We sought the thickness of a film with (110) faces at which the electron affinity of ZnTe (zinc blende) reaches 3.09 eV, within 0.02 eV, using LAK calculations in VASP. For the geometries, we relied on an earlier relaxation with r2SCAN. Within this study, runs can be made at 4.3, 8.6, 12.8 and 17.1 Å and at no other setting.

A first calculation at 17.1 Å results in 3.15 eV. 12.8 Å was tried next, because the first run, made at the end of the range of settings, gave a value that was too high and left candidates on one side only. It gave 3.10 eV. This lies within the tolerance, and the search for 3.09 eV ended after two runs.